### A search through crystals that contain oxygen for a wanted density

The question in this part is which of 14 crystals that contain oxygen has a density of 6.0 g/cm³, within 0.2 g/cm³, where the density is calculated for one candidate at a time with PBE in VASP.

For each candidate, the mean atomic mass is already known, as shown in the table below.

\begin{tabular}{lr}
\hline
candidate & mean atomic mass (u) \\
\hline
Ti8O13 (R-3) & 28.14 \\
MgZnHg2O4 (Pmmm) & 69.36 \\
TaPb2SbO6 (P4/mmm) & 81.31 \\
LaYFe2O6 (R32) & 43.55 \\
CaFe4HgO8 (R3m) & 42.29 \\
ZrGeO4 (I-4m2) & 37.98 \\
Ni2SiO4 (spinel) & 29.92 \\
CaMgFe4O8 (R3m) & 29.70 \\
AlAuSb4O12 (P2/m) & 50.17 \\
Ti2RuBiO6 (R3) & 50.18 \\
CaHfAl2O6 (Imm2) & 36.85 \\
CsAsH2O4 (P2\_1/m) & 34.23 \\
Na5AuSO2 (P4/mmm) & 41.78 \\
KSrNbWO6 (F-43m) & 49.95 \\
\hline
\end{tabular}

Among crystals that contain oxygen, previous results suggest that when the mean atomic mass is higher, the density is mostly higher too, so this relation was used to select candidates.

Starting with AlAuSb4O12, the density comes out as 6.7 g/cm³.

Because the last result is too high, LaYFe2O6 was taken next, as its mean atomic mass of 43.55 u is lower, and the calculation gives 6.4 g/cm³.

The last two results give a straight line that reaches the target at a mean atomic mass of roughly 34.72 u, and CsAsH2O4, whose mean atomic mass of 34.23 u is nearest among those left, gives 3.4 g/cm³.

Drawing a straight line through the last two results, the target would be reached at a mean atomic mass of about 42.31 u, so the nearest remaining candidate, CaFe4HgO8 (42.29 u), was calculated next and gives 5.9 g/cm³.

This value is sufficiently close to the target, so this crystal is the one the search was aiming for.